**Ga2O3 (R-3c): strain along [0001] under uniaxial stress needed for a chosen effective hole mass**

Target: an effective hole mass of 1.314 mₑ for Ga2O3 (R-3c), within 0.006 mₑ, to be reached by adjusting the strain along [0001] under uniaxial stress. Runs use PBEsol in VASP. Calculations are available at -2, -1, 0, +1 and +2 % and at no other settings.

A first calculation at 0 % yields 1.361 mₑ. The result lies above the target, so a second run at -1 % is needed to find the direction. It gives 1.408 mₑ. A straight line through the last two runs reaches the target at about +1.0 %. The nearest available setting is +1 %, which gives 1.311 mₑ. This is within the tolerance, so the search ends.